The aim is to identify the biaxial strain in the (001) plane for which the strain normal to the plane of CaF2 (fluorite) equals -0.7 % to within 0.1 %. This is addressed by calculations with CP2K at the rev-vdW-DF2 level. Runs can be carried out at -2.4, -1.2, +1.2 and +2.4 % and at no other settings.

At -2.4 %, a value of 1.3 % is obtained. It is known that a crystal that is stretched in a plane usually gets thinner across it. With the value so far too high, -1.2 % was therefore calculated next, giving 0.6 %.

The straight line through the two latest values crosses the target at roughly +1.0 %. Accordingly, +1.2 % is chosen as the nearest available setting, and -0.6 % is obtained. The result therefore agrees with the target of -0.7 % within the tolerance, so no further runs were made. In total, three runs were required.